## Crystals that contain chromium screened for density

Among 12 crystals that contain chromium, the target is a density of 11.4 g/cm³ to within 0.3 g/cm³. Calculations use PET-OMat-S in UPET and treat one candidate at a time. The mean atomic mass of each candidate is known in advance:

\begin{tabular}{lr}
\hline
candidate & mean atomic mass (u) \\
\hline
CrWN2 (R-3m) & 66 \\
Ba2CrCuF8 (Fmmm) & 45 \\
TiTaCrN3 (P-3m1) & 54 \\
LaCrGe2 (Cmcm) & 84 \\
Ti6CrAlC4 (P-6m2) & 35 \\
CrS2 (I-42d) & 39 \\
CrWCN (I-4m2) & 65 \\
NbCrAlC (P6\_3mc) & 46 \\
Ti2CrAl12Mo (P4/mmm) & 35 \\
V2CrWN2 (P4mm) & 61 \\
NbCr3C4 (Pmmm) & 37 \\
Cr2CuO4 (spinel) & 33 \\
\hline
\end{tabular}

Among crystals that contain chromium, a higher mean atomic mass has mostly gone with a higher density in earlier results, and the search uses this as a guide. First, TiTaCrN3 is calculated. Its density is 9.2 g/cm³. The result falls short of the target. Moving to a higher mean atomic mass, we take CrWN2 (66 u), which gives 11.5 g/cm³. This crystal meets the target of 11.4 g/cm³, and the search stops here.